Matching a given change in volume per atom among germanium-doped crystals that contain tin

Among 8 germanium-doped crystals that contain tin, the one with a change in volume per atom of -1.2 %, within 0.1 %, is sought. Candidates are calculated one after another with PBE, using the unnamed code. The distance to the site's neighbours of each candidate, known from earlier calculations, is listed in the following table.

```json
[
  {"candidate": "Ni2CuSn", "crystal structure": "Amm2", "defect": "Ge-doped, cell of 32 atoms", "mean distance to neighbours (Å)": 2.6086},
  {"candidate": "SiSn", "crystal structure": "R3m", "defect": "Ge-doped, cell of 30 atoms", "mean distance to neighbours (Å)": 2.6723},
  {"candidate": "La3Sn4", "crystal structure": "Cmcm", "defect": "Ge-doped, cell of 28 atoms", "mean distance to neighbours (Å)": 3.2635},
  {"candidate": "Si4SnC5", "crystal structure": "R3m", "defect": "Ge-doped, cell of 70 atoms", "mean distance to neighbours (Å)": 2.0088},
  {"candidate": "Mg2SiSnO6", "crystal structure": "R3", "defect": "Ge-doped, cell of 70 atoms", "mean distance to neighbours (Å)": 1.9345},
  {"candidate": "InAg6Sn", "crystal structure": "Pmm2", "defect": "Ge-doped, cell of 32 atoms", "mean distance to neighbours (Å)": 3.0390},
  {"candidate": "Sn3N4", "crystal structure": "P6_3/m", "defect": "Ge-doped, cell of 28 atoms", "mean distance to neighbours (Å)": 2.4174},
  {"candidate": "ZnSnP2", "crystal structure": "P-4m2", "defect": "Ge-doped, cell of 32 atoms", "mean distance to neighbours (Å)": 2.5420}
]
```

Earlier results for germanium-doped crystals that contain tin show that a larger distance to the site's neighbours mostly goes with a smaller change in volume per atom. This tendency guided the choice of candidates.

Ge-doped ZnSnP2 is calculated first and gives 0.8 %. Since the result is too high, Ge-doped InAg6Sn is chosen next for its larger distance to the site's neighbours of 3.0390 Å. Its calculated value is -0.9 %. The straight line through the two latest results indicates a distance to the site's neighbours of about 3.1267 Å. Among those left, Ge-doped La3Sn4, at 3.2635 Å, is nearest. It yields -1.2 %. Its value lies within the tolerance, and it is thus the crystal sought.